# Screening crystals that contain calcium for a target maximum zone-centre phonon frequency without LO shift

The search covers 9 crystals that contain calcium and looks for a maximum zone-centre phonon frequency without LO shift of 1677 cm⁻¹, allowing 30 cm⁻¹. Candidates are calculated singly with SevenNet-l3i5+D3(BJ), using SevenNet.

For all candidates the mean atomic mass is known in advance, as the following table shows.

```
candidate    structure  mean atomic mass (u)
K2CaH2Cl2       P4/mmm                    27
SrCaZr2O6         Imm2                    41
SrCaHf2O6       P4/mmm                    58
Rb2CaH2Cl2      P4/mmm                    41
BaCaSO             R3m                    56
Cs2CaH2Cl2      P4/mmm                    54
Ba7CaHf8O24      Pm-3m                    70
Na2CaH2Cl2      P4/mmm                    23
CaPb2I6           P3m1                   135
```

In earlier results for crystals that contain calcium, crystals whose mean atomic mass is higher mostly have a maximum zone-centre phonon frequency without LO shift that is lower, which serves as a guide for the selection.

Starting the search, SrCaHf2O6 is calculated first and gives 848 cm⁻¹. The result falls short of the target, so the search moves to Na2CaH2Cl2, whose mean atomic mass of 23 u is lower. It gives 1671 cm⁻¹. This crystal satisfies the target within the tolerance, which ends the search after two runs.